The question for this entry: which of 11 films with (110) faces has an electron affinity of 5.4 eV, within 0.1 eV? We calculate the electron affinity with LDA in SIESTA, one candidate at a time. We did not relax the structures again here. They come from an earlier relaxation with PBEsol.

Before starting, it helps to have the band gap of each candidate at hand. These values come from earlier calculations:

```
candidate	crystal structure	film	band gap (eV)
RbAuO(110)	I4/mmm	14.0 Å	1.54
BeTe(110)	zinc blende	6.0 Å	1.06
HfTiSe4(110)	I4_1/amd	9.3 Å	0.71
Cs2Ga2Br3Cl3(110)	Fmm2	15.0 Å	0.94
TlCuSe2(110)	I-42d	6.2 Å	0.32
NaSi2N3(110)	Cmc2_1	4.8 Å	3.01
SiGeO4(110)	C222_1	10.0 Å	3.68
In2AsP(110)	I-42d	6.3 Å	0.44
Mg2BeSi3N6(110)	–	10 Å, Be at the surface	2.65
CsKSiF6(110)	F-43m	12.1 Å	6.77
ScInN2(110)	P4/mmm	9.1 Å	0.15
```

To pick candidates we lean on earlier results for films with (110) faces: those with a larger band gap mostly have a smaller electron affinity.

1. We start with SiGeO4(110), which gives 4.6 eV.
2. To bring the value up we choose a smaller band gap: Mg2BeSi3N6(110) has 2.65 eV and gives 3.9 eV.
3. The value for Mg2BeSi3N6(110) moved the wrong way, which shows that the band gap is not the whole story. We keep going. To bring the value up we choose a smaller band gap: HfTiSe4(110) has 0.71 eV and gives 5.4 eV.

The result lies within the tolerance, so this crystal is the one we wanted.